Which of 11 crystals of space group Fm-3m has a net spin moment per atom of 0.4 μB, within 0.1 μB? The net spin moment per atom is calculated for one candidate at a time with PBE in the unnamed code.

Before the search starts, the density of states near the Fermi level of the candidates is already available from earlier calculations. The values are collected here.

| candidate | DOS within 0.2 eV of the Fermi level (states/eV per atom) |
|---|---|
| Cs2MoCl6 | 0.8 |
| MnFeCo6 | 1.4 |
| AlFe6BiN2 | 0.7 |
| KHf2TiO6 | 0.4 |
| BaLaRu2O6 | 0.6 |
| Fe3Sn | 0.9 |
| GaFe3 | 0.9 |
| Sc6Cr2CN | 1.1 |
| AlFe3 | 0.9 |
| CoCu3 | 1.4 |
| NaCa2OsO6 | 0.5 |

The choice of candidates is guided by a trend seen in earlier results for crystals of space group Fm-3m: where the density of states near the Fermi level is higher, the net spin moment per atom is mostly larger as well.

The first run is for NaCa2OsO6 and gives 0.1 μB.

Because the last result falls short of the target, AlFe6BiN2 is taken next for its higher density of states near the Fermi level of 0.7 states/eV per atom. Its result is 1.2 μB.

A straight line through the last two results puts the target at a density of states near the Fermi level of about 0.6 states/eV per atom. Of the remaining candidates, BaLaRu2O6 comes nearest (0.6 states/eV per atom), and it gives 0.3 μB.

With this the search is complete. This crystal meets the target of 0.4 μB within the tolerance.